There are 15 candidates, all crystals that contain yttrium. The goal is a volume per atom of 10.47 Å³, with a tolerance of 0.70 Å³. Calculations use PBEsol in VASP, one crystal at a time. The mean atomic mass of all candidates is already at hand:

```
candidate  structure  mean atomic mass (u)
YTi3N4         Pm-3m                  36.1
YSc2GaN4        R-3m                  38.1
YB2C2         P4/mbm                  26.9
Y4Cd3Hg        Im-3m                 111.7
Y2Sc5InN8         Pm                  39.3
NaYSe2          R-3m                  67.5
YAlPd          P-62m                  74.1
YAlGa2N4          Pm                  38.9
YAsO3            R3m                  42.4
Na3CaYSe4      P-43m                  57.1
LiYTe2          R-3m                  87.8
Y3ScSb4        Pm-3m                  99.8
Li3La2YO6       C2/m                  40.3
Ca2Y2Sb2C      P-6m2                  73.4
Y2TeO2        I4/mmm                  67.5
```

Earlier results for crystals that contain yttrium show a trend. Those with a higher mean atomic mass mostly have a larger volume per atom. This guides the choice. The first candidate is YSc2GaN4. Its volume per atom comes out at 11.50 Å³. The result exceeds the target. So the search moves to a lower mean atomic mass, picking YTi3N4 (36.1 u). The result is 10.57 Å³. This crystal fits the requirement. No further candidates are needed.